At what biaxial strain in the (0001) plane does the band gap of GaBP2 (P3m1) reach 1.018 eV, to within 0.020 eV? We answer this with calculations using MS2 in GPAW. We can carry out runs at 0, +1, +2 and +3 % and at no other settings.

We begin at 0 % and obtain 0.668 eV. Starting at an end of the range gave a value that was too low. That leaves a single direction to search in, and the next choice is +1 %. It yields 0.793 eV. A straight line through the last two runs reaches the target at about +2.8 %. The nearest setting available is +3 %, which gives 1.019 eV. This result lies within the tolerance, which completes the search.